The target is a volume per atom of 13.03 Å³ for OsSi (P2_13), with a tolerance of 0.04 Å³. The biaxial strain in the (111) plane is varied, and each setting is calculated with PBEsol in VASP 6.6.1. Only the values -2, -1, 0, +1 and +2 % can be sampled in the calculations.

At 0 %, the first run gives 13.39 Å³. The value so far is too high. We know that stretching a crystal usually gives it more volume. The next run therefore used -2 %. It gave 13.02 Å³.

This is within the tolerance of the target. The search ends here. By interpolation, the value would be exactly 13.03 Å³ at about -1.95 %.